The question now is which of 11 crystals that contain nitrogen has a minimum direct gap of 5.05 eV, to within 0.20 eV. I calculate the minimum direct gap with rev-vdW-DF2 in CP2K, one candidate at a time. Before these calculations, the structures had been relaxed with another method, namely PBE.

What I have to start with is the mean atomic mass of each candidate, listed below.

| candidate | mean atomic mass (u) |
|---|---|
| AlBN2 (P3m1) | 16.5 |
| YTaN2F2 (P-4m2) | 56.0 |
| Ga4P3N (P-4m2) | 48.2 |
| Al2InN3 (Immm) | 35.1 |
| Si5GeN8 (R-3m) | 23.2 |
| BaNa2MgPNO8 (P3) | 27.2 |
| YScInN3 (P-3m1) | 48.5 |
| ScInBN3 (P-3m1) | 35.4 |
| Ge3N4 (I-43d) | 39.1 |
| Si3Ge3N8 (Cc) | 29.6 |
| AlIn2BN4 (Cm) | 40.4 |

Earlier results for crystals that contain nitrogen show that those with a higher mean atomic mass mostly have a smaller minimum direct gap. I use this to guide my choice. The first candidate is YScInN3. It gives 0.92 eV. The value falls short, so I look for a lower mean atomic mass and pick AlBN2, at 16.5 u. Its result is 4.93 eV. That meets the target 5.05 eV within the tolerance, so the search ends with this crystal.